### Screening films with (10-10) faces by density of states near the Fermi level

I searched 10 films with (10-10) faces for a density of states near the Fermi level of 0.403 states/eV per atom, allowing 0.030 states/eV per atom. The calculations were made with LDA in the unnamed code, one candidate after another.

The following table gives the mean nearest-neighbour distance of the candidates, taken from earlier calculations.

```
candidate        crystal structure                     film  mean nearest-neighbour distance (Å)
CoRe2W(10-10)                    –    9 Å, W at the surface                               2.5773
Ta3Ru2N5(10-10)                  –   7 Å, Ru at the surface                               2.0198
NbSiC2(10-10)               P6_3mc                    8.2 Å                               1.8940
CoRe3(10-10)              P6_3/mmc                    9.2 Å                               2.5722
Cd3NiO4(10-10)                   –  12 Å, Ni at the surface                               2.0206
Ta3Nb2N5(10-10)                  –   7 Å, Nb at the surface                               2.0619
TaGeC2(10-10)               P6_3mc                   11.3 Å                               1.9693
Pd2Si(10-10)                 P-62m                   11.1 Å                               2.3883
MnNiS2(10-10)                 R-3m                    3.8 Å                               2.1083
Ti(10-10)                        –  13 Å, Ti at the surface                               2.6265
```

Among films with (10-10) faces, a larger mean nearest-neighbour distance has mostly gone together with a higher density of states near the Fermi level in earlier results, and this guided the search. Starting with Cd3NiO4(10-10), I obtained a density of states near the Fermi level of 0.450 states/eV per atom. Since this exceeds the target, I turned to a crystal with a smaller mean nearest-neighbour distance, namely TaGeC2(10-10) (1.9693 Å), and obtained 0.310 states/eV per atom. From a linear estimate through the last two results, a mean nearest-neighbour distance of about 2.0034 Å would be needed. The nearest candidate left was Ta3Ru2N5(10-10), at 2.0198 Å, giving 0.422 states/eV per atom. The search can stop here, as this crystal matches the target value, 0.403 states/eV per atom.